Tuning the density of ZrHf2CN2 (P-3m1) by strain along [0001] under uniaxial stress

The aim is to find the strain along [0001] under uniaxial stress that brings the density of ZrHf2CN2 (P-3m1) to 11.14 g/cm³, to within 0.01 g/cm³. Calculations use PET-OMat-S in UPET. Any run has to use one of 0, +1, +2 and +3 %.

We start at +3 % and obtain 10.98 g/cm³. Next comes +1 %, chosen because stretching a crystal usually lowers its density and the value so far is too low. This run gives 11.09 g/cm³. The linear estimate from the last two runs is about +0.1 %. At 0 %, the nearest setting available, the result is 11.14 g/cm³. That is close enough to the target of 11.14 g/cm³, and the search stops here.